# Searching among sheets that contain oxygen for a set value of effective hole mass

We look for a crystal among 11 sheets that contain oxygen whose effective hole mass is 5.77 mₑ, to within 0.20 mₑ. Each candidate is calculated in turn, using PBE+D3(BJ) in VASP 6.6.1. The candidates and their minimum direct gaps, known from earlier calculations, are shown in the table below.

```
candidate           form  minimum direct gap (eV)
Bi2S2O          2 layers                      0.7
ZnSn3O4     single layer                      2.6
Ta2BiPS4O4  single layer                      2.5
PbO             2 layers                      2.6
Si3As2O9        2 layers                      5.2
Tl2O        single layer                      1.0
MgCdH4O4        2 layers                      2.5
LaIO            2 layers                      3.3
W4S3O5          2 layers                      1.3
PtO2            4 layers                      1.9
MgH2O2          5 layers                      3.4
```

Earlier results indicate a rule for sheets that contain oxygen. Those with a larger minimum direct gap mostly show a larger effective hole mass. The search relies on this rule. The search begins with W4S3O5, which gives an effective hole mass of 0.76 mₑ. This is too low. A crystal with a larger minimum direct gap is next: Si3As2O9, with 5.2 eV. It gives 5.66 mₑ. This crystal fulfils the target of 5.77 mₑ. The search is complete.